At which biaxial strain in the (110) plane does the mean nearest-neighbour distance of C (diamond) come to 1.5501 Å, within 0.0006 Å? The following runs with PBE in Quantum ESPRESSO settle this. Only the settings 0, +1, +2 and +3 % can be used for runs.

At 0 %, the first calculation gives 1.5461 Å. The current value is too low. Since stretching a crystal usually moves its atoms apart, the next setting has to lie on the side that corrects this, which is +2 %. It gives 1.5545 Å. The linear estimate from the last two runs is about +1.0 %, so the next run is at +1 %, the nearest available setting. It gives 1.5504 Å. Since this is close enough to 1.5501 Å, within the tolerance, no further runs are needed. The search took three runs in total.